**Selection of a crystal with a target maximum zone-centre phonon frequency without LO shift from crystals of two elements**

A maximum zone-centre phonon frequency without LO shift of 653 cm⁻¹, within 20 cm⁻¹, is the target of this search among 11 crystals of two elements. For each candidate, the maximum zone-centre phonon frequency without LO shift is obtained from a separate r2SCAN calculation in VASP.

Known values of the mean atomic mass for the candidates are collected in the table below.

| candidate | mean atomic mass (u) |
|---|---|
| MgAg (Cmcm) | 66.09 |
| CaF2 (fluorite) | 26.02 |
| Fe3Pb (Fm-3m) | 93.68 |
| BiO2 (C2/c) | 80.33 |
| AlPt (CsCl type) | 111.03 |
| ZrN (zinc blende) | 52.62 |
| InGe (zinc blende) | 93.72 |
| NbN (NiAs type) | 53.46 |
| GdIn (CsCl type) | 136.03 |
| TiW (CsCl type) | 115.85 |
| SiC (wurtzite) | 20.05 |

In earlier results for crystals of two elements, the maximum zone-centre phonon frequency without LO shift is mostly lower when the mean atomic mass is higher. The selection of candidates is based on this.

For GdIn, the first candidate, the calculated maximum zone-centre phonon frequency without LO shift is 118 cm⁻¹. This result is below the target, so a crystal with a lower mean atomic mass is taken next: NbN, whose mean atomic mass is 53.46 u. It gives 664 cm⁻¹. With this result inside the tolerance, the crystal is identified as the one sought, after two runs.